We determine the share of Cu replaced by Ni at which the mean nearest-neighbour distance of Cu (fcc) reaches 2.468 Å within 0.002 Å, using PBEsol calculations in the unnamed code. The accessible settings are limited to 0, 25, 50, 75 and 100 %.

At 0 %, the initial calculation yields 2.520 Å.

Starting from the outermost setting produced a result that was too high. This leaves one side of the range, and 25 % is tried next, giving 2.498 Å.

A straight line through the last two runs reaches the target near 59 %. The nearest available setting, 50 %, gives 2.468 Å.

The result agrees with the target of 2.468 Å within the tolerance, and the search is complete.